Reaching a set minimum optical phonon frequency in TiO2 (Pnma) by varying the pressure

Goal: find the pressure at which TiO2 (Pnma) has a minimum optical phonon frequency of 63 cm⁻¹ (±5 cm⁻¹). All runs used HISS in the unnamed plane-wave code. Runs are only available at 0, 5, 10 and 20 GPa.

A first run at 0 GPa gives 48 cm⁻¹. The value from the first run, at the edge of the available settings, is too low. That leaves one direction only, and 10 GPa gives 96 cm⁻¹.

The last two runs, joined by a straight line, put the target near 3.1 GPa. The closest available, 5 GPa, gives 73 cm⁻¹. Neither 0 GPa nor 5 GPa gets within the tolerance of the target, although 63 cm⁻¹ lies between their results and no setting exists between them. 5 GPa is closest with 73 cm⁻¹, and interpolating between the two gives about 3.0 GPa.